The task was to find which of 13 crystals of two elements has an extinction coefficient at 589 nm of 3.24, within 0.10. The extinction coefficient at 589 nm was calculated for one candidate at a time with r2SCAN in VASP 6.6.1. Previously calculated band gaps of the candidates are listed below.

| candidate | structure | band gap (eV) |
|---|---|---|
| PbTe | NiAs type | 0.4 |
| MgP4 | P2_1/c | 0.8 |
| SiN2 | Pa-3 | 5.8 |
| NbPt | CsCl type | 0.0 |
| Mg2C3 | Pnnm | 2.0 |
| MoGe2 | P6_222 | 0.0 |
| In3Os | P4_2/mnm | 0.6 |
| TiS2 | Fd-3m | 0.0 |
| BeS | P4_2/mnm | 3.8 |
| MgSe | rock salt | 2.4 |
| Nb5Si3 | P6_3/mcm | 0.0 |
| CaF2 | fluorite | 8.0 |
| MgAs4 | P2_1/c | 0.3 |

The candidates were ordered using a trend found in earlier results for crystals of two elements: those with a larger band gap mostly had a lower extinction coefficient at 589 nm.

A first calculation for In3Os returned 1.37.

With the result too low, the search moved to a smaller band gap: NbPt (0.0 eV), which gave 3.24.

This crystal matched the requirement, and the search ended after two runs.